We look for the biaxial strain in the (0001) plane at which the maximum zone-centre phonon frequency without LO shift of Al3Ga2InN6 (P3m1) reaches 840 cm⁻¹ within 1 cm⁻¹, and answer this with PBEsol calculations in VASP 6.6.1. The available settings are -2.25, -1.5, -0.75 and 0 %, and no others.

Our first run uses 0 % and returns 824 cm⁻¹. A first result below the target at the outermost setting leaves only one direction open. The search therefore turns to −0.75 % and finds 832 cm⁻¹. Drawing a straight line through the last two results, we expect the target at about −1.50 %. The nearest setting, −1.5 %, yields 840 cm⁻¹. This lies within the tolerance of the target, so the search ends.